Finding the biaxial strain in the plane normal to [111] that gives MgO (rock salt) the wanted pressure

Task: find the biaxial strain in the plane normal to [111] at which the pressure of MgO (rock salt) reaches -1.1 GPa, within 0.3 GPa. We answer this with r2SCAN calculations in the unnamed plane-wave code. The available settings are +0.42, +0.83, +1.25, +1.67, +2.08 and +2.5 %. No other values can be used.

First we calculate at +1.67 %. This gives -4.3 GPa. So far the result is too low. We use a known fact here: stretching a crystal lowers the pressure in it. This points to +1.25 %, which gives -3.3 GPa. A linear estimate from the last two runs gives about +0.33 %. The nearest setting available is +0.42 %. There we get -1.1 GPa. This is within the tolerance, so the search ends.